TaVO5 (I4mm): mean nearest-neighbour distance controlled by pressure

Which pressure gives TaVO5 (I4mm) a mean nearest-neighbour distance of 1.7899 Å, to within 0.0010 Å? PBEsol runs in VASP 6.6.1 settle this. The accessible settings are limited to 0, 2, 4 and 6 GPa.

Starting at 0 GPa, the result is 1.7986 Å. 4 GPa is chosen next, because the value is too high and pressure usually brings the atoms closer together. It gives 1.7825 Å.

A linear estimate from the last two runs gives about 2.2 GPa. The next run uses the nearest setting, 2 GPa, and gives 1.7904 Å. This matches the target of 1.7899 Å within the tolerance, so the search ends after three runs.